Among 10 crystals of space group P31m, we look for a volume per atom of 24.074 Å³ with a tolerance of 0.700 Å³. The volume per atom of each candidate is calculated with MACE-MPA-0+D3(BJ) in MACE, one at a time. Below, the candidates are listed together with their mean atomic mass, which is known beforehand.

| candidate | mean atomic mass (u) |
|---|---|
| Hf3Se5S | 107 |
| Si3Ge6SnPb2 | 88 |
| B6P5N | 19 |
| Ga6AsN5 | 47 |
| B6Sb5N | 57 |
| ScAl2Ga3N6 | 33 |
| Al5InAs6 | 58 |
| In6SbAs2P3 | 88 |
| Ga3In9TeSe9S2 | 89 |
| B6As5N | 38 |

For crystals of space group P31m, earlier results give a useful rule: when the mean atomic mass is higher, the volume per atom is mostly larger too. The choice below follows this rule.

The first candidate is Ga3In9TeSe9S2. Its volume per atom comes out as 28.592 Å³.

The result is above the target. The next choice is a crystal with a lower mean atomic mass: Al5InAs6, at 58 u. It gives 23.671 Å³.

The value is within the tolerance. This crystal is therefore the one sought, and the search ends after two runs.